**Finding the pressure that gives TiSiTe2 (Pmm2) a chosen lattice parameter b**

The question here is at which pressure the lattice parameter b of TiSiTe2 (Pmm2) reaches 3.7093 Å, to within 0.0040 Å. We answer it with rev-vdW-DF2 calculations in VASP. Runs were not possible at arbitrary settings. We could use 0, 1.5, 3 and 4.5 GPa and no others.

To start, we try 0 GPa, which gives 3.7711 Å. The result so far is too high. Since pressure usually shortens the lattice parameters, the next setting should lie on the side that corrects this, so we ran 3 GPa, which gave 3.7116 Å. This result meets the target within the tolerance, so we stopped the search at this point.